# Searching crystals that contain hafnium for a given density

I look among 14 crystals that contain hafnium for one with a density of 12.1 g/cm³, within 0.3 g/cm³. Each candidate is calculated separately with PBE in VASP. Below is the mean atomic mass of all candidates, known before the search.

| candidate | structure | mean atomic mass (u) |
|---|---|---|
| ZrHf2CN2 | Imm2 | 81.4 |
| Hf3Nb5C5N3 | Amm2 | 68.9 |
| Ba4HfSn3O12 | Im-3m | 63.8 |
| ZrHfNiP | Pm | 89.8 |
| Hf2Ta3C5 | R-3m | 96.0 |
| HfGeO4 | P2_1/c | 52.5 |
| Hf3NbC2N2 | Cm | 85.1 |
| HfTi3S7O | Amm2 | 46.9 |
| ZrHfGe2O8 | Cmm2 | 45.2 |
| Hf2SiGeO8 | I-4m2 | 48.8 |
| HfAl2 | cubic Laves | 77.5 |
| HfTi3Si4 | Pmn2_1 | 54.3 |
| ZrHfSi2Ge2N8 | Pm | 41.7 |
| MgHf | WC type | 101.4 |

Among crystals that contain hafnium, earlier results show that a higher mean atomic mass mostly comes with a higher density. So I use the mean atomic mass to decide which candidate to try.

I start with ZrHf2CN2. The calculation gives 11.1 g/cm³.

Since the value is too low, I move to Hf3NbC2N2, whose mean atomic mass is higher at 85.1 u. The result is 11.9 g/cm³.

It matches the target of 12.1 g/cm³ within the tolerance, so this is the crystal I was looking for.